Among 10 crystals of space group C2/m that contain platinum, I looked for a maximum atomic spin moment of 2.9 μB to within 0.1 μB, calculating one candidate at a time with PBE in SIESTA. Earlier calculations already give the volume per atom of each candidate, and I have collected them in the table below.

```
candidate   volume per atom (Å³)
FePt3                       15.0
Fe4NiPd2Pt                  13.3
Co2NiPdPt2                  13.4
PtMoPb2H12                  12.1
Fe4Co2NiPt                  12.1
Fe4NiPtIr2                  13.1
CoPt2Rh                     14.3
CrPtO2                      11.3
Ca2VPtO6                    11.4
Fe3CoPt4                    13.9
```

Earlier results for crystals of space group C2/m that contain platinum show that those with a larger volume per atom mostly have a larger maximum atomic spin moment, and I used this to guide my choice.

First up is Fe4Co2NiPt, with a maximum atomic spin moment of 2.7 μB. The value is too low, so the next candidate has a larger volume per atom: Fe4NiPtIr2, at 13.1 Å³, giving 2.7 μB. The result is below the target, so I picked Fe4NiPd2Pt, whose volume per atom is larger at 13.3 Å³. It gives 2.9 μB. That meets the target of 2.9 μB, so this crystal is the one.